An electronic permittivity of 4.81, within 0.20, is the target for a search among 11 crystals of space group Pmm2. The calculations use r2SCAN in the unnamed code, one candidate after another. From earlier calculations, the candidates have the following values of minimum direct gap:

```
candidate,minimum direct gap (eV)
BaZr2SnO6,3.3
ZnCdSeS,1.5
MgCdSeS,2.2
Al5GaP6,1.9
ZrTi2Pb3O9,2.7
AlInAsP,1.6
AlGaIn2AsP3,1.5
Al5InAs6,1.6
Al5InP6,1.7
ZrHf2Pb3O9,3.1
ZrSn2Pb3O9,2.7
```

Earlier results for crystals of space group Pmm2 show that those with a larger minimum direct gap mostly have a lower electronic permittivity. This guides the choice among the candidates.

The calculation for Al5InAs6 comes first and yields 8.72.

The result is too high. A crystal with a larger minimum direct gap follows, ZrHf2Pb3O9 at 3.1 eV, and gives 5.51.

Too high, so the search moves to a larger minimum direct gap. The choice is BaZr2SnO6, with 3.3 eV, which gives 4.91.

This is the crystal that was looked for, and the search stops here.